## Selecting a crystal from crystals of space group Pnma by its density

To find the crystal among 13 crystals of space group Pnma whose density is 5.23 g/cm³, within 0.20 g/cm³, the candidates were calculated one by one with VASP 6.6.1 at the r2SCAN+D3(BJ) level. Since the mean atomic mass is already available for every candidate, it is given in the following table.

| candidate | mean atomic mass (u) |
|---|---|
| SeC2S2N2 | 27.88 |
| In2SeS | 85.17 |
| Sb2Se3 | 96.09 |
| BiSeI | 138.28 |
| BiSCl | 92.16 |
| BiSBr | 106.98 |
| As2Te3 | 106.53 |
| SbSBr | 77.91 |
| CS2 | 25.38 |
| BiSI | 122.65 |
| SbSCl | 63.09 |
| HgSe | 139.78 |
| CO2 | 14.67 |

Among crystals of space group Pnma, previous results suggest that when the mean atomic mass is higher, the density is mostly higher too, so this relation was used to select candidates.

The first candidate is BiSBr, whose density comes out as 6.47 g/cm³. The value is above the target, so the search moves to a candidate with a lower mean atomic mass. This is In2SeS, whose mean atomic mass is 85.17 u, and it gives 5.02 g/cm³. From a linear estimate based on the last two results, the target lies at a mean atomic mass of about 88.33 u. I therefore chose BiSCl, the nearest remaining candidate with 92.16 u, which gives 5.94 g/cm³. This brings the search to an end without a result. The computed values and the rule behind the search point to a mean atomic mass from 85.17 u to 92.16 u for the crystal we want, and the list of untried candidates contains nothing in that window. The closest we came was In2SeS, at 5.02 g/cm³.